Target: a formation energy of -1.94 eV/atom, within 0.09 eV/atom, among 15 crystals that contain tin. Candidates are run one by one with PBE in the unnamed plane-wave code.

The mean atomic mass of each candidate is already known:

| candidate | mean atomic mass (u) |
|---|---|
| Pd3GeSn2 (R-3m) | 105 |
| Ge2Sn2C (Cm) | 79 |
| TiCo2SnO6 (R3) | 38 |
| InSn (CsCl type) | 117 |
| Na6ZnAlSn (Cm) | 39 |
| CuAuSn2 (Imm2) | 124 |
| SrZrSnPbO6 (I-4) | 60 |
| Ba2SrSn3O9 (Cmmm) | 57 |
| AuSn2Sb2 (Aea2) | 136 |
| TiSn3S8 (R-3m) | 55 |
| Si3SnSe7S (P1) | 66 |
| HfFe5Ge2Sn2 (Cm) | 84 |
| BaRu2SnO6 (Imm2) | 55 |
| Ca4SnPbO8 (P2/m) | 44 |
| ZrGe3Sn2O9 (P-3m1) | 46 |

The choice is guided by earlier results for crystals that contain tin: where the mean atomic mass is higher, the formation energy is mostly higher as well.

Calculated first, CuAuSn2 has a formation energy of -0.10 eV/atom. That is too high, so a crystal with a lower mean atomic mass is next: SrZrSnPbO6, at 60 u. It gives -2.34 eV/atom. A linear estimate gives a mean atomic mass of about 71 u. The closest remaining candidate is Si3SnSe7S, at 66 u, with -0.42 eV/atom. After three runs, the search stops without a result. The results so far and the rule behind the search put the mean atomic mass of the wanted crystal between 60 u and 66 u. No untried candidate lies in that range. The closest result was SrZrSnPbO6, with -2.34 eV/atom.